For AlIn2SbAs2 (P3m1), the aim is a maximum zone-centre phonon frequency without LO shift of 360.48 cm⁻¹, within 2.00 cm⁻¹, by adjusting the pressure. Each run is calculated with PBEsol in VASP 6.6.1. Runs could be performed at 0, 2, 4 and 6 GPa and at no other settings.

The search starts at 0 GPa, which gives 340.04 cm⁻¹.

The value from the first run, made at an extreme setting, lies below the target. With the search thus confined to one side, 4 GPa follows and gives 361.45 cm⁻¹.

With this value inside the tolerance, no further runs are needed.